Here is how I searched the 9 crystals that contain boron for one with a minimum direct gap of 4.46 eV, to within 0.07 eV. Each minimum direct gap was calculated separately with PBEsol in PySCF. I should add that the structures used here had already been relaxed with r2SCAN.

For every candidate the mean atomic mass was already available, as the table below shows.

```json
[
  {"candidate": "Al2BAsP2", "structure": "I-4m2", "mean atomic mass (u)": 33.61},
  {"candidate": "ScBN2", "structure": "P3m1", "mean atomic mass (u)": 20.95},
  {"candidate": "B3AsP2", "structure": "P3m1", "mean atomic mass (u)": 28.22},
  {"candidate": "GaB2PN2", "structure": "P3m1", "mean atomic mass (u)": 25.06},
  {"candidate": "InB2PN2", "structure": "P3m1", "mean atomic mass (u)": 32.57},
  {"candidate": "B3Sb2As", "structure": "P3m1", "mean atomic mass (u)": 58.48},
  {"candidate": "B3P2N", "structure": "P3m1", "mean atomic mass (u)": 18.06},
  {"candidate": "AlBN2", "structure": "P3m1", "mean atomic mass (u)": 16.45},
  {"candidate": "InBN2", "structure": "P-4m2", "mean atomic mass (u)": 38.41}
]
```

Since earlier results for crystals that contain boron show that a higher mean atomic mass mostly comes with a smaller minimum direct gap, I let this guide the choice.

My first choice was InBN2, and its minimum direct gap turned out to be 0.78 eV.

Being too low, the result pointed to a crystal with a lower mean atomic mass. That was AlBN2, at 16.45 u, with a result of 4.50 eV.

That makes this crystal the one being looked for, and the search stops here.